I looked for a crystal among 11 crystals that contain phosphorus whose density of states near the Fermi level is 1.35 states/eV per atom, allowing 0.03 states/eV per atom either way, using PBE in CP2K on one candidate at a time. The geometries come from an earlier relaxation with rev-vdW-DF2. Below are the candidates with their known mean atomic mass.

```
candidate  structure  mean atomic mass (u)
W4PI            P4mm                148.87
Ni2AsPSe6         Cm                 69.71
MoPF           P-6m2                 48.64
RuWP2Br2       P-6m2                 84.44
NbPI           P-6m2                 83.59
VWP2Cl2        P-6m2                 61.27
Ga2B2PN3        Pmm2                 29.26
NbPF           P-6m2                 47.63
WMoP2Br2       P-6m2                 83.59
CrWP2Cl2       P-6m2                 61.45
TiWP2I2        P-6m2                 91.24
```

Earlier results for crystals that contain phosphorus show that those with a higher mean atomic mass mostly have a higher density of states near the Fermi level. I use this to guide the choice.

I start with RuWP2Br2, which gives 1.20 states/eV per atom. The result is too low. Next is TiWP2I2, whose mean atomic mass is higher at 91.24 u, and it gives 1.36 states/eV per atom. This is the crystal I was looking for.